We want the shear modulus of AlFeCo2 (Heusler) to come to 102.7 GPa, within 2.0 GPa, and ask which share of Al replaced by In achieves this. The answer comes from r2SCAN calculations in the unnamed code. We can carry out runs at 0, 33.3, 66.7 and 100 % and at no other settings.

The search opens with a run at 100 %, which gives 74.7 GPa. An extreme setting was used first, and it produced a value below what we want. The search can only go one way from there. The next run, with 33.3 %, gives 102.2 GPa. This meets the tolerance, and no further runs are needed.